For Ga5InN6 (P31m), the minimum direct gap depends on biaxial strain in the (10-10) plane. Which value gives 1.21 eV, within 0.02 eV? PBEsol calculations in VASP decide. We may pick from -2, -1, 0, +1 and +2 %. No other setting can be run.

First try: 0 %. This gives 1.37 eV. That is too high. One run does not show which way to go. So a second run follows at -1 %. It gives 1.42 eV. The change went the wrong way. So the next run is at +1 %. The result is 1.22 eV. Close enough. The target of 1.21 eV is reached, and the search ends after three runs.

Here are the runs, in the order in which they were carried out.

```
strain (%),minimum direct gap (eV)
0,1.37
-1,1.42
1,1.22
```